I search for the biaxial strain in the (0001) plane at which the mean nearest-neighbour distance of ZrWN2 (P-6) comes to 2.0819 Å, accepting a deviation of 0.0010 Å. Each run is an r2SCAN calculation in VASP. Only the following settings can be computed: -3, -2, -1 and 0 %.

A first run at 0 % yields 2.1014 Å.

So far the value is too high. From physics, stretching a crystal usually moves its atoms apart. I therefore continue with -2 %, and the result is 2.0818 Å.

This is within the tolerance, so the search ends here after two runs.

I estimate by interpolation between the runs that exactly 2.0819 Å corresponds to about -1.99 %.